Determination of the biaxial strain in the (001) plane at which Al2Ga2As3P (P-4m2) attains a prescribed volume per atom

The aim is to find the biaxial strain in the (001) plane that brings the volume per atom of Al2Ga2As3P (P-4m2) to 21.938 Å³, within 0.020 Å³. This is done by a sequence of calculations with PET-OMAD-S in UPET. The settings open to calculation are restricted to -1, -0.5, 0, +0.5 and +1 %.

A first calculation is made at 0 %, giving 22.157 Å³. Because the current result is too high and stretching a crystal usually gives it more volume, the search proceeds to -1 %. The value found there is 21.936 Å³. This value lies within the tolerance of the target, so the search is concluded after two runs.